The band gap is to be calculated with PBEsol in ABINIT, one crystal at a time, until one of 12 crystals of space group Pm is found with a value of 0.90 eV, within 0.07 eV. For every candidate, the mean atomic mass is known in advance:

\begin{tabular}{lr}
\hline
candidate & mean atomic mass (u) \\
\hline
Ga5InAs4P2 & 69 \\
Hg4Se3S & 134 \\
Zn4SeS3 & 55 \\
GaIn3SbAs2P & 90 \\
Y2GaInN4 & 52 \\
HfSi4GeN8 & 34 \\
Si8GeSnC10 & 27 \\
Al3Ga2InP6 & 43 \\
Sc3GaN4 & 33 \\
Al2In2PN3 & 45 \\
Zn6Te3Se2S & 80 \\
Ga4SeS3 & 57 \\
\hline
\end{tabular}

The choice of candidates is guided by a trend seen in earlier results for crystals of space group Pm: where the mean atomic mass is higher, the band gap is mostly smaller. The first candidate is Hg4Se3S, with a band gap of 0.00 eV. The result lies below the target, which points to a lower mean atomic mass. The next candidate is Zn6Te3Se2S, with 80 u, and it gives 0.90 eV. With this the search is complete. This crystal meets the target of 0.90 eV within the tolerance.